### Finding the pressure that gives BeSe (zinc blende) a target band gap

Search for BeSe (zinc blende): at what pressure is the band gap equal to 3.37 eV, within 0.01 eV? Each run is an HSE06@PBE calculation in GPAW 26.7.0. The calculations use structures relaxed beforehand with PBEsol. Runs are available only at 0, 3, 6 and 12 GPa.

First run: 0 GPa, giving 3.45 eV.

The first run used the setting at the end of the range, and its value was too high. Only settings on one side remain. The next run uses 3 GPa and gives 3.37 eV.

That is close enough to 3.37 eV. Search done after two runs.